# Searching crystals of space group C2/m for a chosen volume per atom

Among 8 crystals of space group C2/m, we search for one whose volume per atom equals 22.4 Å³ to within 0.2 Å³. Each candidate is calculated in turn with PBE+D3(BJ) in VASP 6.6.1. The known mean atomic mass of each candidate is shown below.

\begin{tabular}{lr}
\hline
candidate & mean atomic mass (u) \\
\hline
PtSn3Te8 & 131.00 \\
ZrSnS4 & 56.36 \\
As & 74.92 \\
PtSn3S8 & 67.31 \\
Hf3TiSe8 & 101.26 \\
Sc2Bi2As3Cl3 & 83.90 \\
PtSn3Se8 & 98.58 \\
ZrSn2Se6 & 89.16 \\
\hline
\end{tabular}

For crystals of space group C2/m, earlier results indicate that the volume per atom is mostly larger where the mean atomic mass is higher. This relation helps in choosing which candidate to try.

The first candidate is PtSn3Te8, and its volume per atom comes out as 28.5 Å³.

This is too high, so a crystal with a lower mean atomic mass is chosen next: Sc2Bi2As3Cl3, with a mean atomic mass of 83.90 u. It gives 26.4 Å³.

Being above the target, this result leads us to ZrSnS4, which has a lower mean atomic mass of 56.36 u. The calculation returns 22.4 Å³.

This crystal is therefore the one being looked for, and the search stops.